Using VASP with N12-SX, 8 crystals that contain antimony are screened one at a time for a band gap of 0.333 eV, within 0.060 eV. Before these calculations, all structures were relaxed using r2SCAN.

The mean atomic mass of every candidate is already known and is listed below.

```
candidate    structure  mean atomic mass (u)
In4Sb3As         P-43m                   112
PtSbAs           P2_13                   131
CuSbS2            Pnma                    62
In4SbAs3         P-43m                   101
CaAlSbO         P6_3mc                    51
InSb       zinc blende                   118
InAu3Sb2        I4/mmm                   158
In2SbAs          P-4m2                   107
```

Within crystals that contain antimony, the mean atomic mass and the band gap have tended to move in opposite directions: those with a higher mean atomic mass mostly have a smaller band gap. This informs the choice.

1. Starting with InAu3Sb2 gives a band gap of 0.000 eV.
2. That is too low, so a crystal with a lower mean atomic mass is next: InSb, with a mean atomic mass of 118 u. It gives 0.311 eV.

The crystal meets the requirement, so no further candidates are checked. Total: two runs.